In this example we had 8 films with (0001) faces that contain silicon and wanted to find one with a density of states near the Fermi level of 0.82 states/eV per atom, within 0.02 states/eV per atom. We calculated the density of states near the Fermi level with PBE in VASP, one candidate at a time. The mean nearest-neighbour distance of each candidate was already known from earlier calculations. We listed these values in the table below.

```
candidate,crystal structure,film,mean nearest-neighbour distance (Å)
AlCo2Si2(0001),P-3m1,9.3 Å,2.318
Pt2Si3(0001),P6_3/mmc,18.1 Å,2.459
GaMoSi(0001),P3_212,6.6 Å,2.585
TaSi2(0001),P6_422,6.6 Å,2.607
NbSi2(0001),P6_222,8.8 Å,2.580
VSi2(0001),P6_222,6.4 Å,2.491
ZnIr2Si2(0001),P-3m1,5.5 Å,2.425
Hf5Si4Sn6(0001),–,"13 Å, Si at the surface",2.792
```

From earlier results we knew that, for films with (0001) faces that contain silicon, the density of states near the Fermi level mostly rose with the mean nearest-neighbour distance. So when we needed a higher density of states near the Fermi level, we looked at candidates with a larger mean nearest-neighbour distance. The search started with TaSi2(0001). The calculation gave 0.88 states/eV per atom. This was too high, so next we chose a crystal with a smaller mean nearest-neighbour distance: NbSi2(0001), whose mean nearest-neighbour distance is 2.580 Å. It gave 0.79 states/eV per atom. The last value was too low, so we looked for a larger mean nearest-neighbour distance. With 2.585 Å, GaMoSi(0001) fit, and it gave 0.82 states/eV per atom. The value lay within the tolerance, so this crystal was the one, and the search was complete after three runs.